# Target volume per atom for YSc2InN4 (I-4m2): search over the strain along [001] under uniaxial stress

The volume per atom of YSc2InN4 (I-4m2) is to be brought to 12.29 Å³, within 0.01 Å³, by choice of the strain along [001] under uniaxial stress. Runs at several settings are calculated with PBEsol in Quantum ESPRESSO 7.5. Runs may be carried out at -3, -2, -1 and 0 %, and at no other settings.

At 0 %, a value of 12.35 Å³ is found in the first run.

It is known that stretching a crystal usually gives it more volume. With the current value too high, the search was therefore moved to −2 %, which gave 12.24 Å³.

Linear estimation from the last two runs points to about −1.1 %, so −1 % is used as the nearest setting. This yields 12.29 Å³.

With this, the target of 12.29 Å³ is met within the tolerance, and the search is ended.